Determination of the share of Ba replaced by Sr at which BaTe (rock salt) attains a specified density

This entry determines, by calculations with PBEsol in VASP 6.6.1, the share of Ba replaced by Sr that brings the density of BaTe (rock salt) to 5.266 g/cm³ within 0.020 g/cm³. The settings open to calculation are restricted to 0, 25, 50, 75 and 100 %.

A first run at 100 % gives 4.938 g/cm³. The search began at the end of the range. That first value was too low. So the remaining settings all lie on one side. Next comes 50 %, which gives 5.084 g/cm³. Since the last step helped but fell short, the setting is taken further, to 25 %, where the result is 5.170 g/cm³. The change was in the right direction but too small, and 0 %, further along, is tried next, giving 5.258 g/cm³. That result lies within the tolerance, and the search is complete.